# Searching crystals of space group P4/mmm for a target formation energy

The task is to find which of 15 crystals of space group P4/mmm has a formation energy of -2.07 eV/atom, within 0.10 eV/atom. The formation energy is calculated for one candidate at a time, with r2SCAN in the unnamed plane-wave code. The mean atomic mass of every candidate is already known. It is listed below.

| candidate | mean atomic mass (u) |
|---|---|
| MgZn2Cu | 54.7 |
| GaAlAs2 | 61.6 |
| TiNb3 | 81.6 |
| In2Co | 96.2 |
| Ba2VInO6 | 53.6 |
| LuYSc2O6 | 45.0 |
| TiAl | 37.4 |
| BaSrPb2O6 | 73.5 |
| IrRuSi4 | 67.6 |
| AgPd2Sn | 109.9 |
| Ga2Ru | 80.2 |
| NbW3 | 161.1 |
| TiSnPb2O6 | 67.7 |
| Al2SnPbO6 | 47.6 |
| Ti5Ir3 | 102.0 |

Earlier results cover crystals of space group P4/mmm. In them, a higher formation energy usually accompanies a higher mean atomic mass. That trend guides which candidate comes next. The opening candidate is BaSrPb2O6, with a result of -1.86 eV/atom. The result is too high. Next comes TiSnPb2O6, with a lower mean atomic mass of 67.7 u. Its value is -2.03 eV/atom. The match is found. The search ends here, after two runs.